Using PBE in VASP 6.6.1, we go through 13 crystals that contain gallium one at a time, looking for a band gap of 0.43 eV within 0.05 eV. The geometries come from an earlier relaxation with PBEsol. The table below gives the mean atomic mass of each candidate, which is known beforehand.

| candidate | structure | mean atomic mass (u) |
|---|---|---|
| GaIn2As3 | I-4m2 | 87.4 |
| GaIn2As2P | Cm | 80.0 |
| AlGaO3 | R32 | 28.9 |
| Ga3AlAs4 | Cm | 67.0 |
| Ga2FeS4 | P-42m | 46.2 |
| GaBP2 | R3m | 35.6 |
| GaInTe2 | I222 | 109.9 |
| AlGaAsP | Pm | 50.7 |
| GaAlAs2 | Ima2 | 61.6 |
| AlGaSe3 | Imma | 66.7 |
| Ti3GaO6 | R3 | 30.9 |
| GaGeBiSe4 | I-4m2 | 95.3 |
| Al6GaBP8 | F-43m | 30.6 |

Earlier results give a guide for crystals that contain gallium: when the mean atomic mass is higher, the band gap is mostly smaller. The first candidate is Ga2FeS4, and its band gap comes out as 0.00 eV. That is too low, so next we take a crystal with a lower mean atomic mass: GaBP2, whose mean atomic mass is 35.6 u. It gives 0.40 eV. This crystal meets the target, and we stop after two runs.